Target surface energy in films that contain molybdenum

The task is to identify which of 10 films that contain molybdenum has a surface energy within 0.05 J/m² of 2.27 J/m², calculating the surface energy with LDA in VASP 6.6.1 for one candidate at a time. The candidates and their mean nearest-neighbour distances, as obtained in earlier calculations, are as follows.

```
candidate         crystal structure    film  mean nearest-neighbour distance (Å)
WMoSi4(100)                    C2/m   3.9 Å                                2.480
W2MoSi6(001)                   C222   6.6 Å                                2.512
TiTaNbMo3(010)                 Cmm2   4.5 Å                                2.562
PtMo(001)                      Pmma   4.9 Å                                2.678
TaMoC2(11-20)                 P-6m2   5.9 Å                                2.066
W3Mo(010)                      Cmmm   8.9 Å                                2.654
WMo4(110)                      I4/m   4.9 Å                                2.540
W2MoSi5Ge(010)                 Fmm2  13.6 Å                                2.533
Li2ZrMoO6(11-20)                R-3   7.6 Å                                1.862
Ti3MoN2(100)                   Imm2   6.2 Å                                1.984
```

Earlier results show a trend for films that contain molybdenum. Those whose mean nearest-neighbour distance is larger mostly have a higher surface energy, and this guides the selection.

The first candidate is WMo4(110), with a surface energy of 3.60 J/m². Too high. Next is Ti3MoN2(100), whose mean nearest-neighbour distance is smaller at 1.984 Å. Result: 2.29 J/m². This crystal fits the requirement within the tolerance, which completes the search after two runs.